The aim is to find the biaxial strain in the (001) plane that brings the density of MgZn3Se3S (Pm) to 4.329 g/cm³, to within 0.007 g/cm³. Calculations use MACE-MPA-0 in MACE 0.3.16. Runs can only be done at -2, -1, 0, +1 and +2 %.

A first run at 0 % returns 4.292 g/cm³.

It is known that stretching a crystal usually lowers its density. As the current value is too low, the search moves to -1 % and obtains 4.325 g/cm³. This lies within the tolerance of the target, so the search ends after two runs.